Finding the pressure that gives Se2C (Pa-3) a target minimum direct gap

Task: find the pressure at which the minimum direct gap of Se2C (Pa-3) reaches 4.4 eV, within 0.1 eV. Each run calculates the minimum direct gap with evGW0@PBEsol in VASP 6.6.1. Crystal structures come from a prior relaxation with r2SCAN+rVV10. Only the settings 0, 0.5, 1, 1.5 and 2 GPa are available for runs.

At 0 GPa, the first calculation gives 4.6 eV. The first run was made at an end of the range, and its value exceeds the target. This leaves settings on one side only, and 1 GPa, run next, gives 4.1 eV. Drawing a straight line through the last two runs puts the target at about 0.40 GPa. The run at 0.5 GPa, nearest to it, gives 4.3 eV. That is close enough to 4.4 eV, and no further runs are made.

The table below lists all runs described above, in the order in which they were made.

```
pressure (GPa),minimum direct gap (eV)
0,4.6
1,4.1
0.5,4.3
```